Among 8 crystals of space group Imm2 that contain phosphorus, we look for one whose lattice parameter a comes to 3.9402 Å, with a tolerance of 0.0400 Å. We compute the lattice parameter a candidate by candidate, using PBEsol in CP2K 2026.2. Each candidate comes with a known mean atomic mass, listed in the table below.

| candidate | mean atomic mass (u) |
|---|---|
| TaNbP2 | 84.0 |
| Al2B3PN4 | 17.3 |
| Al5As4P | 46.6 |
| AlGa4P5 | 46.1 |
| In2B3PN4 | 34.9 |
| In5As4P | 90.5 |
| Ga2InP3 | 57.9 |
| AlIn4P5 | 64.1 |

The choice follows a trend from earlier results. In crystals of space group Imm2 that contain phosphorus, the lattice parameter a is mostly larger when the mean atomic mass is higher.

1. We begin the search with Al2B3PN4. Its lattice parameter a comes out as 2.8993 Å.
2. Since the last value is too low, the next candidate is AlIn4P5, with a higher mean atomic mass of 64.1 u. We obtain 4.1169 Å.
3. Drawing a straight line through the last two points, we find the target at a mean atomic mass of roughly 57.3 u. We choose Ga2InP3, whose mean atomic mass of 57.9 u lies closest, and obtain 3.9511 Å.

At 3.9511 Å, Ga2InP3 matches the target of 3.9402 Å within the tolerance. In all, we make three runs.